Calculations with PET-OMat-S in UPET are used to find the share of V replaced by Nb at which VB (rock salt) has a lattice parameter a of 4.5317 Å, to within 0.0200 Å. Calculations are available for 0, 33.3, 66.7 and 100 % only.

At 0 %, the first run yields 4.2837 Å. A value that is too low was obtained in the first run, which used the extreme setting. Only one side is therefore left, and 33.3 % is run next, giving 4.4185 Å. Linear estimation from the last two results gives about 61 %. At 66.7 %, the nearest setting available, 4.5301 Å is obtained. This result lies within the tolerance, so no further runs are made.

For reference, the runs are collected below in chronological order.

```
share replaced (%)	a (Å)
0	4.2837
33.3	4.4185
66.7	4.5301
```